Adjusting the pressure to reach a wanted density in HfAl (Cmcm)

Our target is a density of 9.81 g/cm³ for HfAl (Cmcm), with a tolerance of 0.06 g/cm³. The quantity to vary is the pressure. Calculations are done with r2SCAN in VASP. Only the settings 0, 5, 10, 15 and 20 GPa are available for the calculations.

Step 1: run at 0 GPa. The value is 9.12 g/cm³.

We have a value that is too low. It is known that pressure raises the density. That points the search toward 5 GPa. With 5 GPa we obtain 9.47 g/cm³.

A linear estimate from the last two runs gives about 9.9 GPa. The nearest setting we can use is 10 GPa. There the value is 9.78 g/cm³.

That is close enough to 9.81 g/cm³. No further run is needed.